Here we look for a biaxial strain in the (0001) plane that brings the mean nearest-neighbour distance of ZnSiN2 (R3m) to 1.789 Å. The tolerance is 0.001 Å. The runs use PBE+D3(BJ) in Quantum ESPRESSO 7.5. Pick from -0.8, 0, +0.8 and +1.6 %. Those are the only settings we can run.

The first try is at 0 %, and it gives 1.778 Å. The last value was too low. Since stretching a crystal usually moves its atoms apart, the right move is toward +0.8 %. The result there is 1.784 Å. From the last two runs, a linear estimate puts the target at about +1.47 %. We take +1.6 %, the closest available. It gives 1.789 Å. This is close enough to the target of 1.789 Å, and we stop after three runs.